The aim of this search is to find the biaxial strain in the (0001) plane at which the density of NiSb (NiAs type) reaches 8.576 g/cm³, within 0.020 g/cm³. Each run is a PBEsol calculation in SIESTA. Runs are available only at the following settings: -2, -1, 0, +1 and +2 %.

The first run, at +1 %, gives 8.674 g/cm³.

A result that is too high can be corrected with a known relation, namely that stretching a crystal usually lowers its density. Following it, the search continues at +2 %, which gives 8.585 g/cm³.

The search is complete after two runs, because this value is within the tolerance.